Which of 13 crystals that contain vanadium has a shear modulus of 69.4 GPa, within 3.0 GPa? We calculate the shear modulus candidate by candidate with r2SCAN in VASP. The table below lists the volume per atom of each candidate from earlier calculations.

\begin{tabular}{lrr}
\hline
candidate & structure & volume per atom (Å³) \\
\hline
HfVF6 & Fm-3m & 16.630 \\
VAl & Cmmm & 14.025 \\
VCr3 & Fm-3m & 11.640 \\
V2FeW & Heusler & 13.042 \\
MgVS2 & C2/m & 16.855 \\
MgVSe2 & C2/m & 19.641 \\
VMo3 & Fm-3m & 15.049 \\
VRu3 & Cu3Au type & 13.506 \\
VNi4Mo & Pmmm & 11.611 \\
VSe & WC type & 15.450 \\
VMo & Cmmm & 14.454 \\
VFeSb & half-Heusler & 15.880 \\
VPd2 & Immm & 14.165 \\
\hline
\end{tabular}

Among crystals that contain vanadium, a larger volume per atom has mostly gone together with a lower shear modulus in earlier results, and the search makes use of this.

We start with VAl. The calculation gives 78.1 GPa. The result lies above the target. We move to a larger volume per atom and choose VMo (14.454 Å³), which yields 71.4 GPa. With its value inside the tolerance around the target of 69.4 GPa, this crystal completes the search after two runs.